It was to be found at which strain along [111] under uniaxial stress the band gap of SrTiO3 (cubic perovskite) comes to 1.66 eV, within 0.01 eV. For this, calculations were run with PBEsol in GPAW 26.7.0. The settings at which runs are possible are limited to -4.5, -3, -1.5 and 0 %.

The first run, at 0 %, gave 1.85 eV. Since the first run already used an extreme setting and its value came out too high, the search could only continue in one direction. The next run was made at −1.5 %, which gave 1.80 eV. A straight line through the last two runs reaches the target at about −5.7 %. The nearest available setting, −4.5 %, was run next and gave 1.66 eV. With this result the target of 1.66 eV is reached within the tolerance, and the search was ended after three runs.